The question is which of 11 crystals of space group Pm that contain sulfur reaches a mean nearest-neighbour distance of 2.447 Å within 0.020 Å. Calculations with r2SCAN in VASP address one candidate at a time. Candidates, with mean atomic mass as already known:

```
candidate,mean atomic mass (u)
MgZn3Se3S,61.2
MgZn3SeS3,49.4
Zn2Pb2Se3S,101.8
NaAuH2S2,47.7
Rb2Y2S3O,57.6
Mg3Zn2CdS6,42.4
Zr2As3S12N,44.8
Ga4SeS3,56.8
ZnCd2HgS4,77.4
Zn2SeS,60.4
Nb2Mo2SeS5,61.7
```

For crystals of space group Pm that contain sulfur, earlier results indicate that mean atomic masses and mean nearest-neighbour distances mostly rise together. Candidates are chosen accordingly.

The search begins with Mg3Zn2CdS6, which gives 2.395 Å. That is too low. Next comes a crystal with a higher mean atomic mass: Zr2As3S12N, at 44.8 u. It gives 2.102 Å. Against the rule of thumb, Zr2As3S12N lies further from the target. So mean atomic mass does not decide alone. The search goes on. With the value below the target, Nb2Mo2SeS5 is tried next for its higher mean atomic mass of 61.7 u. The result is 2.434 Å. This crystal satisfies the search for 2.447 Å. Total: three runs.